Task: find which of 14 crystals of space group Pmm2 has a longitudinal speed of sound of 3.72 km/s within 0.10 km/s, calculating the longitudinal speed of sound with SevenNet-l3i5 in SevenNet 0.13.0 for one candidate at a time.

The mean atomic mass, already known, is listed for each candidate:

| candidate | mean atomic mass (u) |
|---|---|
| Ti2SnPb3O9 | 65 |
| Ge7Pb | 89 |
| AgIrW2 | 167 |
| TaAlPb2O6 | 72 |
| Zn2Hg2Te3S | 118 |
| BaSrTiSnO6 | 49 |
| CuIrW2 | 156 |
| ScInN2 | 47 |
| TaWMo2P4 | 85 |
| BaSn2PbO6 | 68 |
| AlIn5As4N2 | 77 |
| CuAg5Sn2 | 105 |
| SrTi2PbO6 | 49 |
| Sr2ZrSnO6 | 48 |

Guide: for crystals of space group Pmm2, earlier results show a lower longitudinal speed of sound mostly where the mean atomic mass is higher.

First: BaSrTiSnO6, giving 6.38 km/s. To come down, the search turns to a higher mean atomic mass: Zn2Hg2Te3S (mean atomic mass 118 u) yields 3.08 km/s. A straight line through the last two results puts the target at a mean atomic mass of about 105 u. Nearest among those left is CuAg5Sn2 (105 u), which gives 3.26 km/s. Linear estimate from the last two results: mean atomic mass about 72 u. Closest remaining: TaAlPb2O6 at 72 u, result 5.60 km/s. The last two results, joined by a straight line, point to a mean atomic mass near 99 u. Ge7Pb, at 89 u, comes nearest and gives 3.73 km/s. The result meets 3.72 km/s within the tolerance, and this crystal is the one looked for.